The question here is which of 11 point defects in crystals that contain tin has a change in volume per atom of −2.15 %, to within 0.20 %. I calculated the change in volume per atom of the candidates one after another with GFN1-xTB, using tblite.

Earlier calculations provide the distance to the site's neighbours for each of the candidates. These values are collected in the table below.

| candidate | crystal structure | defect | mean distance to neighbours (Å) |
|---|---|---|---|
| Si7Ge8Sn | Cm | Sb-doped, cell of 32 atoms | 2.664 |
| Ge5Sn3 | P3m1 | 20% P | 2.497 |
| Si4Ge9Sn3 | P3m1 | 8.33% B | 2.213 |
| Ge15Sn | Cm | B-doped, cell of 32 atoms | 2.227 |
| Si4Sn | C2/m | 25% Bi | 2.705 |
| SiGe4Sn3 | P-43m | 12.5% P | 2.528 |
| Ga4SnO8 | C2/m | Al-doped, cell of 26 atoms | 1.796 |
| Ge7Sn | Amm2 | 3.57% As | 2.575 |
| SiGe3Sn2 | P3m1 | P-doped, cell of 24 atoms | 2.527 |
| SiSn | R3m | Al-doped, cell of 30 atoms | 2.497 |
| SiSn7 | P-43m | P-doped, cell of 32 atoms | 2.609 |

I chose candidates using a trend seen in earlier results for point defects in crystals that contain tin: those with a larger distance to the site's neighbours mostly also have a larger change in volume per atom.

The search opened with Si4Ge9Sn3 with 8.33% B, which yielded −2.47 %.

The value falls short of the target. I therefore chose a candidate with a larger distance to the site's neighbours, namely Ge5Sn3 with 20% P (2.497 Å), and obtained −2.26 %.

With this result inside the tolerance, I identified this crystal as the one sought.